We looked for a crystal with a formation energy of −0.8883 eV/atom, within 0.0900 eV/atom, among 14 crystals of space group Cmmm. Each candidate was calculated in turn with PBEsol in VASP. For each candidate, the mean nearest-neighbour distance was available from previous calculations, as the table shows.

```
candidate   mean nearest-neighbour distance (Å)
Zr2InFeCo                                  2.55
Ca8Bi4SO                                   2.71
NbWO4                                      1.99
SnTeO4                                     2.10
TiNbAl2                                    2.79
NbCrSe4                                    2.46
ZrTiNi8As4                                 2.38
CaZn2Cu3                                   2.58
YCoIr4                                     2.57
MnWMoB2                                    2.13
NbVS4                                      2.33
Sr3Hf2SnO9                                 2.21
Zr2TiPb3O9                                 2.11
TaIrO4                                     2.00
```

Among crystals of space group Cmmm, a larger mean nearest-neighbour distance had mostly gone with a higher formation energy in earlier results. The choice of candidates followed this trend. The first candidate was CaZn2Cu3, whose formation energy came out at −0.1848 eV/atom. The result exceeded the target, and a candidate with a smaller mean nearest-neighbour distance was chosen, ZrTiNi8As4 at 2.38 Å. This gave −0.5498 eV/atom. A straight line through the two most recent results met the target at a mean nearest-neighbour distance of about 2.19 Å. Since Sr3Hf2SnO9 came nearest with 2.21 Å, it was taken next and gave −3.0967 eV/atom. A straight line through the last two results put the target at a mean nearest-neighbour distance of about 2.36 Å. Of the candidates left, NbVS4 came nearest, at 2.33 Å, and it gave −0.8870 eV/atom. The crystal examined last was accordingly the one being looked for.